Finding the strain along [111] under uniaxial stress that gives Mn4N (Pm-3m) a target uniaxial stress

At which strain along [111] under uniaxial stress does Mn4N (Pm-3m) attain a uniaxial stress of 2.0 GPa, within 0.4 GPa? MACE-MPA-0 calculations in MACE address this. Runs are available at -1.6, -0.8, +0.8 and +1.6 % and at no intermediate values.

The first run, at +1.6 %, gives 3.6 GPa.

Because more stretching needs more tensile stress, a result that is too high points to +0.8 % as the next setting. This run gives 1.9 GPa. Agreement with the target of 2.0 GPa is within the tolerance, which concludes the search after two runs.